Adjusting the strain along [010] under uniaxial stress until TaVIn2O8 (Amm2) has the required transverse strain

Which strain along [010] under uniaxial stress puts the transverse strain of TaVIn2O8 (Amm2) at -0.5 %, within 0.1 %? Calculations with MACE-MPA-0 in MACE 0.3.16 settle it. Runs are only available at -2.4, -1.2, +1.2 and +2.4 %.

At -1.2 % the result is 0.5 %.
A crystal that is stretched in one direction usually shrinks across it. With the current value too high, that points to +1.2 %, and the run there gives -0.5 %.
Close enough to -0.5 %, so that ends the search after two runs.